At which biaxial strain in the (001) plane does the mean nearest-neighbour distance of ZrTi2NiSi4 (Pm) reach 2.388 Å, within 0.002 Å? PBEsol calculations in VASP 6.6.1 answer this. No setting other than -3.6, -2.4, -1.2 and 0 % can be run.

The first run, at 0 %, gives 2.415 Å. It is known that stretching a crystal usually moves its atoms apart. The value so far is too high, so the search continues with -2.4 %, which yields 2.387 Å. This is within the tolerance, so the search ends.